The aim is to identify, from 10 crystals that contain phosphorus, a crystal whose refractive index at 193 nm equals 1.071 with a tolerance of 0.060. Candidates are calculated one after another with PBEsol in VASP 6.6.1. The candidates are listed below together with their band gap, as obtained in earlier calculations.

```
candidate     structure  band gap (eV)
CdPbP2            P-4m2           0.00
Mg2AsP7              P1           0.25
CdSiP2            P-4m2           0.40
CdSnP2            P-4m2           0.00
MgBe3Ge4P8           C2           0.85
BP          zinc blende           1.11
BaHfP2O8          P-3m1           4.46
Mg2PN3           Cmc2_1           3.62
CdGeP2            P-4m2           0.00
MgBeGe2P4           I-4           1.06
```

In the case of crystals that contain phosphorus, earlier work shows that a larger band gap is largely associated with a higher refractive index at 193 nm, and the search is steered accordingly.

Mg2AsP7 is calculated first and gives 1.618.

The result is above the target, so CdPbP2, with a smaller band gap of 0.00 eV, is calculated next and gives 1.109.

The result agrees with 1.071 within the tolerance, so this crystal is the one sought.